# Determination of the strain along [11-20] under uniaxial stress at which AlGaIn2N4 (P3m1) attains a specified density

The aim is to find the strain along [11-20] under uniaxial stress at which AlGaIn2N4 (P3m1) has a density of 5.823 g/cm³, to within 0.004 g/cm³. Calculations were performed with SevenNet-l3i5 using SevenNet. The search is restricted to the computed settings, namely -1.6, -0.8, 0, +0.8 and +1.6 %.

A first calculation at 0 % gives 5.840 g/cm³.

As stretching a crystal usually lowers its density, and the value obtained so far was too high, the search continued with +0.8 %. The result was 5.821 g/cm³.

With this result the target of 5.823 g/cm³ is met within the tolerance, and the search ends.